Finding a crystal with the wanted electronic permittivity among crystals that contain magnesium

Which of these 10 crystals that contain magnesium has an electronic permittivity of 3.25, within 0.06? I calculated the electronic permittivity with PBE in VASP, one candidate at a time. From earlier calculations I have the band gap for every candidate:

| candidate | band gap (eV) |
|---|---|
| SrMgH4 (Cmc2_1) | 2.7 |
| ScAlMgO4 (R3m) | 4.2 |
| Mg3ZnS4 (P-43m) | 2.9 |
| Mg2ZnCdO4 (P4mm) | 0.4 |
| Mg2In2O5 (P6_3/mmc) | 1.4 |
| MgSnO2 (P2_1/m) | 2.0 |
| BaNa2MgN2O8 (P-3) | 4.4 |
| MgHfO3 (Cmcm) | 3.0 |
| MgZnSiO4 (Imma) | 3.0 |
| Mg5Te2SeS2 (I-4m2) | 1.9 |

In earlier results for crystals that contain magnesium, the electronic permittivity is mostly lower when the band gap is larger. This trend guides the choice.

The search starts at Mg3ZnS4, whose electronic permittivity is 4.44. Too high. I moved to BaNa2MgN2O8, whose band gap is larger at 4.4 eV, and got 2.95. From a linear estimate over the last two runs, the band gap should be about 4.1 eV. The closest remaining candidate is ScAlMgO4 at 4.2 eV, which gives 3.66. After three runs, the search ends without a match. Going by the results so far and the rule I used to pick candidates, the crystal I am after should have a band gap between 4.2 eV and 4.4 eV, but none of the untried candidates falls in that range. The closest I got was BaNa2MgN2O8, at 2.95.